Among 12 crystals of space group R3, which one reaches a transverse speed of sound of 3.1 km/s, to within 0.1 km/s? Candidates are calculated one by one with MACE-MPA-0 in MACE.

Earlier calculations provide the mean nearest-neighbour distance for all candidates, listed here.

| candidate | mean nearest-neighbour distance (Å) |
|---|---|
| Sc2Ga3In3O12 | 2.0246 |
| AlGa3S6 | 2.4004 |
| Na2Li2TaNb3O12 | 1.9808 |
| YTiAl2O6 | 1.9559 |
| LaYAl2O6 | 2.0230 |
| Al2GaBiO6 | 1.9556 |
| MnCdSn2O6 | 2.1010 |
| CaMgSiCO6 | 1.5954 |
| PdPt3Bi7Sb | 2.7875 |
| Ti3VO6 | 2.0033 |
| Cu2GeSnO6 | 1.9763 |
| ScGaIn6O12 | 2.1002 |

The choice is guided by earlier results for crystals of space group R3. In these, crystals with a larger mean nearest-neighbour distance mostly have a lower transverse speed of sound. Starting with Sc2Ga3In3O12, the transverse speed of sound is 3.3 km/s. Too high, so I pick MnCdSn2O6, whose mean nearest-neighbour distance is larger at 2.1010 Å. Its result is 2.7 km/s. Below target. The next choice is ScGaIn6O12, with a smaller mean nearest-neighbour distance of 2.1002 Å, giving 3.1 km/s. So this is the crystal that fits the target of 3.1 km/s. The search ends after three runs.